HfAg2MoF12 (Cmmm): adjusting strain along [010] under uniaxial stress to reach a set density

This search aimed to find the strain along [010] under uniaxial stress that brings the density of HfAg2MoF12 (Cmmm) to 4.83 g/cm³, within 0.01 g/cm³. All runs used rev-vdW-DF2 in Quantum ESPRESSO. Calculations could be set up at -2, -1, 0, +1 and +2 % and at no other settings.

Starting at 0 %, we obtained 4.76 g/cm³. Because stretching a crystal usually lowers its density and the last result was too low, the next setting followed directly: -1 %. Its run gave 4.80 g/cm³. The last two runs, joined by a straight line, pointed to about -1.8 %. The next run was at -2 %, the nearest available setting, and gave 4.83 g/cm³. This was within the tolerance, so the search ended after three runs.